**Going through films with (110) faces for one with the wanted ionisation energy**

Task: among 10 films with (110) faces, find one with an ionisation energy of 4.643 eV to within 0.100 eV. Candidates are calculated one after another with PBEsol in Quantum ESPRESSO.

Below is the band gap per candidate, as found in earlier calculations.

```
candidate       crystal structure    film  band gap (eV)
Ba2AgSb(110)              Heusler  11.6 Å            0.2
Pb3TeSeS(110)                I4mm   9.3 Å            0.7
HgSe(110)             zinc blende  13.1 Å            0.2
NaSi2N3(110)               Cmc2_1  14.3 Å            3.2
RbK2Cl3(110)               I4/mmm   9.5 Å            4.9
Cs2PdF6(110)                Fm-3m   6.3 Å            2.3
ScAsO4(110)              I4_1/amd   7.1 Å            3.2
BP(110)               zinc blende   6.4 Å            0.5
MgO(110)                rock salt   8.9 Å            2.1
Y2Sc2InN5(110)               I4mm   7.0 Å            0.9
```

Earlier work on films with (110) faces suggests a rule of thumb: where the band gap is larger, the ionisation energy is mostly higher too. We follow it here.

First candidate: Pb3TeSeS(110), with an ionisation energy of 4.432 eV.

Below target. Next is Y2Sc2InN5(110), with a larger band gap (0.9 eV). Result: 3.498 eV.

The result for Y2Sc2InN5(110) goes against the guide, so there is more at play than band gap. We keep going. We are below the target and move to a larger band gap: MgO(110), at 2.1 eV, yields 4.703 eV.

That settles it: this is the crystal we were looking for.